Among 10 crystals of space group Amm2 that contain nitrogen, one with a mean nearest-neighbour distance of 2.199 Å, within 0.010 Å, was sought by calculating candidates in sequence with VASP and PBEsol.

The mean atomic mass of each candidate is already known and is listed below.

```
candidate,mean atomic mass (u)
Al5GaN6,24.06
Al8SiCS2N4,23.51
CrW2CN2,76.62
TaW2N3,98.44
Ti4Cr4CN7,31.84
Ta2WN3,97.96
B4PN3,14.53
Ga2In3BN6,48.23
Hf4Ti4CN7,63.47
Zr2HfVN2,73.32
```

In earlier results for crystals of space group Amm2 that contain nitrogen, those with a higher mean atomic mass mostly had a larger mean nearest-neighbour distance. I relied on this when choosing the next candidate.

A first calculation for CrW2CN2 gave 2.122 Å. To bring the value up, I chose Ta2WN3, whose mean atomic mass is higher at 97.96 u. Its result was 2.202 Å. Its value matches the target of 2.199 Å within the tolerance, so this is the crystal I was looking for.